Question: which of 13 crystals that contain sulfur has an effective hole mass of 0.32 mₑ, within 0.03 mₑ? The effective hole mass is calculated for one candidate at a time with PBEsol in Quantum ESPRESSO 7.5. Candidates and their minimum direct gap from prior calculations:

| candidate | structure | minimum direct gap (eV) |
|---|---|---|
| ZnCu2GeS4 | I-42m | 0.4 |
| Cd2SeSO8 | Amm2 | 2.5 |
| ScAl2InS6 | R3 | 2.1 |
| Ga4TeSeS2 | Pm | 1.5 |
| LiYS2 | R-3m | 2.8 |
| Hf2SN2 | P6_3/mmc | 1.9 |
| LaCuS2 | P2_1/c | 1.2 |
| MgCd3HgS5 | R3m | 0.6 |
| Cd7Se2S5 | R3m | 0.5 |
| BeS | P4_2/mnm | 3.7 |
| Mg3Te2S | P3m1 | 1.6 |
| CuCSN | P6_3mc | 2.3 |
| ZnPb3Se2S2 | Cm | 1.4 |

Among crystals that contain sulfur, those with a larger minimum direct gap have mostly had a larger effective hole mass in earlier results. The choice follows this trend.

Run 1: ZnPb3Se2S2. Result 0.58 mₑ.

A smaller minimum direct gap should lower the result. Candidate MgCd3HgS5 (0.6 eV) gives 0.26 mₑ.

A larger minimum direct gap should raise the result. Candidate LaCuS2 (1.2 eV) gives 0.45 mₑ.

Search ended without a match after three runs. From the results so far and the search rule, the wanted crystal should have a minimum direct gap between 0.6 eV and 1.2 eV, but no untried candidate falls in that range. Closest result: MgCd3HgS5, at 0.26 mₑ.